Using r2SCAN+D3(BJ)-ATM in the unnamed code, we look for the number of layers that brings the minimum direct gap of WS2 (R3m) to 1.86 eV, within 0.01 eV. Keep in mind that the settings are fixed in advance. Only 1, 2, 3 and 5 layers can be used.

The search begins with a run at 5 layers, which gives 1.75 eV. The first run used a setting at one end of the range, and its value came out too low. Only settings on one side remain, so the next run uses 3 layers. It gives 1.86 eV. That is close enough to 1.86 eV, and no further runs are needed.